## The maximum atomic spin moment of crystals that contain holmium: a targeted search

The question addressed here is which of 11 crystals that contain holmium has a maximum atomic spin moment of 3.488 μB, within 0.006 μB. The maximum atomic spin moment is calculated with PBEsol in VASP, one candidate at a time.

The following table lists the density of states near the Fermi level of the candidates, taken from earlier calculations.

```
candidate,DOS within 0.2 eV of the Fermi level (states/eV per atom)
HoOs2Sn2 (I4/mmm),1.5
HoPtBi (P4_2/mmc),1.5
HoNiSb (half-Heusler),2.2
HoPtBi (half-Heusler),2.1
HoBi (rock salt),8.9
HoAs (rock salt),8.5
HoAuSn (half-Heusler),2.0
Ho2ZnPd (P4/mmm),3.8
HoSb (rock salt),8.8
HoPtSb (half-Heusler),2.1
HoIr2Sn2 (I4/mmm),1.4
```

Earlier results for crystals that contain holmium show that those with a higher density of states near the Fermi level mostly have a larger maximum atomic spin moment. This guides the choice of candidates.

1. For Ho2ZnPd, the first candidate, the calculated maximum atomic spin moment is 3.520 μB.
2. This is too high, so a crystal with a lower density of states near the Fermi level is taken next: HoPtBi (half-Heusler), whose density of states near the Fermi level is 2.1 states/eV per atom. It gives 3.611 μB.
3. For HoPtBi (half-Heusler), the result deviates further from the target, which the rule of thumb does not predict. Factors other than the density of states near the Fermi level evidently contribute, and the search continues. Since the value is too high, a candidate with a lower density of states near the Fermi level follows, namely HoIr2Sn2 with 1.4 states/eV per atom. The calculation gives 3.440 μB.
4. The result lies below the target. Moving to a higher density of states near the Fermi level, the next candidate is HoOs2Sn2, at 1.5 states/eV per atom, and it gives 3.491 μB.

This crystal is the one looked for, and no further candidates need to be examined.